**Which strain along [100] under uniaxial stress yields the wanted transverse strain for GeO2 (rutile)**

Runs with PBEsol in VASP 6.6.1 search for the strain along [100] under uniaxial stress that brings the transverse strain of GeO2 (rutile) to −0.329 %, within 0.070 %. The available settings are -2, -1, +1 and +2 %, and nothing in between can be run.

Starting at −1 % yields 0.330 %.

The value so far is too high. Since a crystal that is stretched in one direction usually shrinks across it, the next setting is +1 %. It gives −0.325 %. Close enough to −0.329 %. The search stops after two runs.